For LiAgF2 (I-42d), the thickness of a film with (110) faces is sought at which the band gap equals 2.34 eV to within 0.05 eV. Each run uses PBE in Quantum ESPRESSO 7.5. The available settings are limited to 3.7, 5.5, 7.3 and 9.2 Å.

The search begins at 3.7 Å, with a result of 2.91 eV. The value from the first run, at the end of the range, is too high. The search therefore continues on the one remaining side with 7.3 Å, which yields 2.11 eV. The target lies between the results at 3.7 Å and 7.3 Å, so the next run is at 5.5 Å, between the two. It gives 2.36 eV. This run is within the tolerance, and the search concludes after three runs.